### Searching crystals that contain aluminium for a chosen minimum direct gap

Among 11 crystals that contain aluminium, we want one with a minimum direct gap of 3.587 eV, give or take 0.100 eV. The calculations use SCAN+rVV10 in VASP and treat one candidate per run.

To guide the choice, here is the mean atomic mass of every candidate, known before the search.

```
candidate   structure  mean atomic mass (u)
Al2GaInN4        P3m1                    37
Al5GaSb6        P-4m2                    78
AlGaIn4N6        P3m1                    53
AlN         rock salt                    20
AlGaTlP3         P3m1                    66
GaAl3As4        P-43m                    56
Al2S3          I4_1md                    30
Al2GaSb3         Imm2                    81
Al2GaN3          Imm2                    28
AlGa2InAs4       Amm2                    73
Al3AsP2         I-4m2                    36
```

In earlier results for crystals that contain aluminium, the minimum direct gap has mostly been smaller where the mean atomic mass is higher, so the mean atomic mass serves as a guide for picking candidates.

First up is AlGaIn4N6, with a result of 0.542 eV.

The target lies above this result, so the search continues with AlN, which has a lower mean atomic mass of 20 u. It yields 6.633 eV.

Fitting a straight line to the last two results places the target at a mean atomic mass of about 37 u. Al2GaInN4, at 37 u, is the closest of those left, and its result is 1.437 eV.

Drawing a straight line through the last two results, we expect the target near a mean atomic mass of 30 u. The closest remaining candidate is Al2S3 at 30 u, which gives 3.603 eV.

This is the crystal the search was looking for.